Calculations with SevenNet-l3i5 in SevenNet serve to find the pressure that brings the lattice parameter c of MnGeO3 (R-3) to 14.38 Å, to within 0.03 Å. Calculations are available only at 0, 5, 10, 15 and 20 GPa, so the answer must be chosen from these settings.

The first run, at 0 GPa, gives 14.54 Å.

It is known that pressure usually shortens the lattice parameters. The present value is too high, so the search moves to 5 GPa and obtains 14.36 Å.

This agrees with the target of 14.38 Å within the tolerance, so the search ends after two runs.